# Setting the density of Si3Sn (Fmm2) by biaxial strain in the (010) plane

Which biaxial strain in the (010) plane gives Si3Sn (Fmm2) a density of 3.241 g/cm³? A deviation of up to 0.006 g/cm³ is accepted. The density is calculated with PBE in SIESTA. The available settings are -1.5, -0.75, 0, +0.75 and +1.5 %. No others can be computed.

The first setting tried is 0 %. It yields 3.301 g/cm³. The result is too high, and stretching a crystal usually lowers its density. So +1.5 % is the next setting. It yields 3.242 g/cm³. This is within the tolerance. The search ends.